Among 12 crystals that contain gallium, a crystal with a volume per atom of 21.78 Å³, within 0.60 Å³, was sought. Candidates were calculated one after another using PET-OMat-S+D3(BJ) in UPET 0.3.1. Each candidate is listed below with its mean atomic mass, which was known before the search.

```
candidate	structure	mean atomic mass (u)
Al2GaSbP2	P3m1	51.2
GaB3P2N2	Imm2	24.0
AlGa4AsP4	Cm	50.5
GaSb3Te5Se	Pm	115.2
AlGa3Ag4Te4Se4	C2	93.4
Ga2AsP	P3m1	61.3
GaAlN2	Cm	31.2
GaTlSeS	P-6m2	96.3
Ga2S3	Cc	47.1
LiGaS2	P-4m2	35.2
YSc2Ga3N6	Cm	39.3
GaInP2	P-4m2	61.6
```

For crystals that contain gallium, earlier results indicated that volume per atom mostly rose with mean atomic mass, with a higher mean atomic mass giving a larger volume per atom. Candidates were chosen accordingly.

The first candidate was YSc2Ga3N6, with a volume per atom of 11.12 Å³. To bring the value up toward the target, AlGa3Ag4Te4Se4 was taken next for its higher mean atomic mass of 93.4 u. The result was 27.30 Å³. Being too high, the value called for a crystal with a lower mean atomic mass. GaInP2, at 61.6 u, was chosen and gave 22.78 Å³. A straight line through the last two results gave about 54.6 u for the mean atomic mass at the target. The candidate left closest to this was Al2GaSbP2, at 51.2 u, and it gave 22.90 Å³. The result for Al2GaSbP2 moved away from the target, against the rule of thumb, so mean atomic mass was not all that counted. The search continued. Since the last result exceeded the target, Ga2S3 was tried next, as its mean atomic mass of 47.1 u was lower. It gave 21.33 Å³. The tolerance was met with this crystal, and the search ended.